# CoNiO2 (R-3m): finding the biaxial strain in the (0001) plane that gives the wanted Fermi velocity

The question here is which biaxial strain in the (0001) plane brings the Fermi velocity of CoNiO2 (R-3m) to 1.38 ×10⁵ m/s, within 0.02 ×10⁵ m/s. I ran PBE in VASP to find it. The available runs cover -3.6, -2.4, -1.2 and 0 % and nothing in between.

My first calculation is at 0 %. It gives 1.23 ×10⁵ m/s.

My first run used a setting at one end of the available range, and the value came out too low. That left only the settings on one side. I ran −1.2 % next, and it gave 1.37 ×10⁵ m/s.

That is within the tolerance, so I ended the search here after two runs.